Which of 12 crystals that contain oxygen has a minimum direct gap of 2.220 eV, to within 0.100 eV? To answer this, the minimum direct gap is calculated for individual candidates in turn, using r2SCAN+D3(BJ) in VASP. The table below lists the mean nearest-neighbour distance of each candidate, as known from earlier calculations.

\begin{tabular}{lrr}
\hline
candidate & structure & mean nearest-neighbour distance (Å) \\
\hline
TeCO & R3m & 1.418 \\
MgGeO3 & P4mm & 1.850 \\
MgGa2SiO6 & P-6m2 & 1.812 \\
Cs2O & R-3m & 2.848 \\
H2SO3 & P1 & 1.160 \\
SeO2 & Aea2 & 1.633 \\
Bi2Te2O & P4/nmm & 2.717 \\
MgSnO2 & Imma & 2.039 \\
MgGeO3 & Pnma & 1.915 \\
Cd2SeO & P-4m2 & 2.381 \\
TeH2O4 & P2\_12\_12\_1 & 1.325 \\
SiPbO3 & cubic perovskite & 1.995 \\
\hline
\end{tabular}

Earlier results for crystals that contain oxygen show that those with a larger mean nearest-neighbour distance mostly have a smaller minimum direct gap. This guides the choice of the next candidate.

For MgGeO3 (Pnma), the first candidate, the calculated minimum direct gap is 3.991 eV. To lower the result, the next crystal has a larger mean nearest-neighbour distance: Cd2SeO, at 2.381 Å. Its calculation gives 0.524 eV. A linear estimate from the last two results places the target near a mean nearest-neighbour distance of 2.153 Å. The closest remaining candidate is MgSnO2, at 2.039 Å. Its result is 2.174 eV. The crystal sought has thus been found after three runs.